# Dependence of the lattice parameter c of ReMoTe4 (P-6m2) on pressure, with a search for a set value

For ReMoTe4 (P-6m2), the pressure is sought at which the lattice parameter c comes to 13.6698 Å, with a tolerance of 0.0800 Å. Each run uses r2SCAN+rVV10 as implemented in VASP. The available runs are restricted to the settings 0, 2, 4 and 6 GPa.

The search starts at 0 GPa, where the result is 13.8156 Å. As the current value is too high and pressure usually shortens the lattice parameters, the search moves to 4 GPa. The result there is 13.2296 Å.

The target lies between the results at 0 GPa and 4 GPa, so the next run is at 2 GPa, between the two. It gives 13.4325 Å. Neither 0 GPa nor 2 GPa, which are neighbours among the available settings, gives a result within the tolerance, although the target of 13.6698 Å lies between them. The nearest is 0 GPa with 13.8156 Å. Interpolating linearly, the target would be reached at about 0.8 GPa.